A search was undertaken among 14 crystals that contain calcium for a formation energy of -4.067 eV/atom, within 0.100 eV/atom. Candidates are treated individually, with PET-MAD-S 1.6+D3(BJ) in UPET 0.3.1.

The table below gives the known mean atomic mass for every candidate.

```
candidate,structure,mean atomic mass (u)
Ba3CaH8,Pm-3m,38
Ca3Se2S,P-6m2,52
Cs3Rb2Ca2As3,Imm2,87
CaIn2Se4,I-4,84
CaMoN2,P6_3/mmc,41
CaSiAs2,I-42d,55
CaMgF4,Pmmn,23
Ca2CdSnCl8,P4mm,50
Cs2Ca2BrCl5,Cmmm,60
CaF2,Pmc2_1,26
CaF2,Pnma,26
Ca2NF,P-3m1,28
Sr2CaF6,P-3m1,37
CaCdI4,P2/m,110
```

Earlier results for crystals that contain calcium show that those with a higher mean atomic mass mostly have a higher formation energy, and this guides the choice of candidates.

The first candidate is Ca2NF, whose formation energy comes out as -2.241 eV/atom. Since the value exceeds the target, the next candidate was chosen with a lower mean atomic mass. This is CaMgF4, at 23 u, and the result was -3.985 eV/atom. This crystal is therefore the one sought, and the search is concluded after two runs.